Calculations with PET-MAD-S 1.6 in UPET 0.3.1 were performed for one candidate at a time, in order to identify among 12 crystals that contain silicon one whose Young's modulus is 260 GPa, within 10 GPa.

Earlier calculations have provided the volume per atom for each candidate. These values are given below.

```
candidate   structure  volume per atom (Å³)
Si2Sn3Pb3        P3m1                33.449
Pt2SiSn        Pmc2_1                17.809
Cu4SiSn3P8         C2                20.155
Si3Ge3P8           C2                19.495
HfSi4C5           I-4                11.277
HfSiGe2O8        Cmm2                 9.716
Si7Ge3C4          R3m                14.208
NbVSiC            R3m                12.758
TiSiO4          F-43m                20.405
Ti6VW3Si6        P312                14.884
VW2MoSi8         P2/m                13.092
Si6Ge3Sn7          Pm                26.901
```

Among crystals that contain silicon, a larger volume per atom has been found in earlier results to go mostly with a lower Young's modulus, and the choice of candidates was guided accordingly.

The first candidate is HfSi4C5, whose Young's modulus was calculated as 296 GPa. Too high a result led to the choice of a crystal with a larger volume per atom, namely VW2MoSi8 (13.092 Å³), which yielded 392 GPa. Contrary to expectation, the result for VW2MoSi8 lies further from the target, so the volume per atom alone is not decisive. Further candidates were then calculated. A crystal with a larger volume per atom was needed after this high value, and Cu4SiSn3P8, at 20.155 Å³, was calculated, giving 61 GPa. A straight line through the last two results places the target at a volume per atom of about 15.909 Å³. Of the remaining candidates, Ti6VW3Si6 comes nearest (14.884 Å³), and it gave 261 GPa. This crystal is thus the one that was looked for, and no further candidates were calculated.